# Bulk modulus screening of crystals that contain antimony

We calculate the bulk modulus of 11 crystals that contain antimony one by one with PET-MAD-S 1.6+D3(BJ) in UPET until one lands within 2.00 GPa of 40.00 GPa. Earlier calculations supply the mean nearest-neighbour distance for every candidate. The table collects these values.

```
candidate	mean nearest-neighbour distance (Å)
Al2In2SbP3 (Amm2)	2.458
Al5Sb2P3 (R3m)	2.435
BiSbTe3 (R3m)	3.056
Ga6In6Sb9AsP2 (P1)	2.558
BiSbI6 (R3)	3.034
BiSb3Te4Se2 (Cm)	2.964
BiSb3Te4Se2 (Pm)	2.959
In5SbAs4 (I-4m2)	2.652
Bi3SbS6 (R3m)	2.751
InSbTe2Se (Cm)	2.848
AlGaSbAs (R3m)	2.500
```

Earlier results show a trend within crystals that contain antimony. A larger mean nearest-neighbour distance mostly comes with a lower bulk modulus, which points to the next candidate.

Starting with BiSbTe3, we obtain 28.45 GPa.

To raise the value, we pick a crystal with a smaller mean nearest-neighbour distance, BiSb3Te4Se2 (Pm) at 2.959 Å. It gives 29.06 GPa.

That is too low, so the next candidate has a smaller mean nearest-neighbour distance: InSbTe2Se, at 2.848 Å. It gives 27.73 GPa.

InSbTe2Se breaks the rule of thumb and moves the value away from the target. Other factors besides mean nearest-neighbour distance clearly matter, so the search proceeds. To raise the value, we pick a crystal with a smaller mean nearest-neighbour distance, In5SbAs4 at 2.652 Å. It gives 54.55 GPa.

The linear estimate from the last two results points to a mean nearest-neighbour distance near 2.758 Å. We take Bi3SbS6 (2.751 Å), the nearest of those left, and get 38.64 GPa.

That value meets the target, which identifies this crystal and ends the search.